### Searching crystals of space group P4mm for a chosen bulk modulus

The task is to find which of 12 crystals of space group P4mm has a bulk modulus of 208.37 GPa, within 10.00 GPa. The bulk modulus is calculated for one candidate at a time with PBEsol in the unnamed plane-wave code.

For each candidate, the volume per atom is already available from earlier calculations. The values are as follows.

```
candidate,volume per atom (Å³)
HfTaNb2N4,10.7
CoCu2Mo,12.0
HfTiPb2O6,13.4
Ti3NbCN3,9.8
HfTi2MoN4,10.0
GeSnO2,15.4
Sr2Cu2SeSF2,16.9
Zr2Si2SeS,17.3
NiRuSi2,12.2
Nb2Si2CN,11.4
TiWSi2Ge2,14.4
KTi2PC,21.5
```

To choose the next candidate, the workflow relies on earlier results for crystals of space group P4mm: in these, a larger volume per atom mostly comes with a lower bulk modulus. We start with HfTiPb2O6, which gives 123.67 GPa. The result is below the target. We move to a crystal with a smaller volume per atom, HfTaNb2N4 at 10.7 Å³, and obtain 320.86 GPa. The linear estimate from the last two results is a volume per atom of about 12.2 Å³. We take NiRuSi2, the nearest candidate left with 12.2 Å³, and obtain 215.49 GPa. Its result is within the tolerance, so the search stops here with this crystal as the answer.